Here the search runs over 11 crystals of space group P-6m2 that contain phosphorus, seeking a volume per atom of 16.632 Å³ within 0.700 Å³. We compute one candidate at a time, with MACE-MPA-0 in MACE. We already have the mean atomic mass for all candidates. These values are listed here.

| candidate | mean atomic mass (u) |
|---|---|
| La4P2Se3 | 95 |
| HfNbP2 | 83 |
| Y4P2Te3 | 89 |
| ScNi6AsP3 | 51 |
| Rb4CuPBr3 | 75 |
| MgRh6P4 | 70 |
| ScAl2P3 | 32 |
| AlInP2 | 51 |
| La4P2O3 | 74 |
| TaV2MoP4 | 63 |
| Zn3BiAs2P | 84 |

The choice is guided by what earlier results show for crystals of space group P-6m2 that contain phosphorus, namely that a higher mean atomic mass mostly comes with a larger volume per atom.

The first candidate is Rb4CuPBr3, with a volume per atom of 42.388 Å³. The value exceeds the target, so we turn to a crystal with a lower mean atomic mass. For ScAl2P3, at 32 u, the result is 16.924 Å³. That matches 16.632 Å³ within the tolerance, so this crystal is the one sought, found after two runs.